Using GLLB-SC in GPAW, we calculate the minimum direct gap of 15 crystals of three elements one at a time until one comes to 5.829 eV, within 0.200 eV. We took the crystal structures as relaxed beforehand with PBE+D3(BJ). For every candidate we already know the mean atomic mass, given in the following table.

| candidate | mean atomic mass (u) |
|---|---|
| NbSe2Br2 (P-1) | 82.13 |
| AlOF (Pmmn) | 20.66 |
| As2Te2S (C2/m) | 87.42 |
| TiPtS4 (P2/m) | 61.86 |
| BaSnF4 (P4/nmm) | 55.34 |
| W4Se3S5 (P3m1) | 94.38 |
| BiSbS3 (Cm) | 85.38 |
| Cd2BrCl3 (P3m1) | 68.51 |
| BiSbS3 (C2/m) | 85.38 |
| Sn3Se5S (R3) | 87.01 |
| MoSeS (P-3m1) | 68.99 |
| MgSnO3 (P4mm) | 38.20 |
| W2Se3S (P-6m2) | 106.11 |
| MoTe4Br (P-1) | 114.38 |
| Sn3SeS5 (P3m1) | 66.16 |

Among crystals of three elements, a higher mean atomic mass has mostly gone together with a smaller minimum direct gap in earlier results. This helps us decide which candidate to try.

The first candidate is W4Se3S5, and its minimum direct gap comes out as 1.503 eV. Too low, so we move to a lower mean atomic mass and try BaSnF4 (55.34 u). Its result is 5.756 eV. The value agrees with the target within the tolerance, and the search is complete after two runs.